# Screening crystals that contain gallium for a target density

The search covers 10 crystals that contain gallium, and ends when a candidate with a density of 4.579 g/cm³, within 0.090 g/cm³, is found. Each PBE calculation is done in VASP.

Known values of mean atomic mass for the candidates are as follows.

| candidate | mean atomic mass (u) |
|---|---|
| GaIn5As6 (P-4m2) | 91 |
| GaAs3 (ReO3 type) | 74 |
| NbGaI2 (P-3m1) | 104 |
| LuVGa2 (R-3m) | 91 |
| GaSb4 (Im-3m) | 111 |
| GaB3Sb4 (P3m1) | 74 |
| ZrGa2S2 (P4/mmm) | 59 |
| ScGa3N2 (P3m1) | 47 |
| Ga3N4 (P-43m) | 38 |
| Ga2O3 (C2/m) | 37 |

In earlier results for crystals that contain gallium, those with a higher mean atomic mass have mostly had a higher density. This trend, which holds for crystals that contain gallium, is used to guide the choice.

The first calculation, for GaSb4, gives a density of 6.219 g/cm³. Since this lies above the target, the next candidate is GaB3Sb4, with a lower mean atomic mass of 74 u. It gives 5.863 g/cm³. As the result is too high, the search moves to a lower mean atomic mass, choosing ScGa3N2 (47 u). This gives 5.005 g/cm³. The value is above the target. The next candidate has a lower mean atomic mass: Ga3N4, at 38 u, which gives 4.616 g/cm³. The search is complete after four runs, as this is the crystal sought.